We search 12 crystals that contain silver for a minimum direct gap of 3.6 eV. The tolerance is 0.1 eV. Candidates are calculated one at a time with HSE06@PBE in GPAW 26.7.0. The atomic positions and cells had already been relaxed with PBEsol. The table gives the known mean atomic mass of each candidate:

```
candidate    structure  mean atomic mass (u)
Ba2AgSb        Heusler                 126.1
AgBr          wurtzite                  93.9
NaAgCl2         P4/mmm                  50.4
K4AgAuSbP           Cm                  76.7
HfAg2MoO6          R-3                  58.6
NaTaNbAgO6          R3                  50.1
LiZnAgS2         I-4m2                  48.9
NaLi2AgH8N4         C2                  13.1
Na3AgH4O4           Cm                  20.4
NaAgF2          P4/mmm                  42.2
AlAgPt3O8          R3m                  65.2
RbAg2PS4         I-42m                  57.6
```

For crystals that contain silver, mean atomic mass and minimum direct gap tend to move in opposite directions. A higher mean atomic mass mostly means a smaller minimum direct gap. This trend steers the search.

We start with Ba2AgSb. The result is 0.9 eV.

The last result is too low. So the next candidate has a lower mean atomic mass: RbAg2PS4, at 57.6 u. It gives 2.8 eV.

The linear estimate from the last two results is a mean atomic mass of about 28.8 u. Among the remaining candidates, Na3AgH4O4 is nearest, with 20.4 u. The result is 3.0 eV.

The result is too low. NaLi2AgH8N4 has a lower mean atomic mass, namely 13.1 u. It comes out at 4.1 eV.

The search ends here without a match. From the results so far and the rule that guided the search, the wanted crystal should have a mean atomic mass between 13.1 u and 20.4 u. None of the untried candidates has a mean atomic mass in that range. The closest result was that of NaLi2AgH8N4, at 4.1 eV.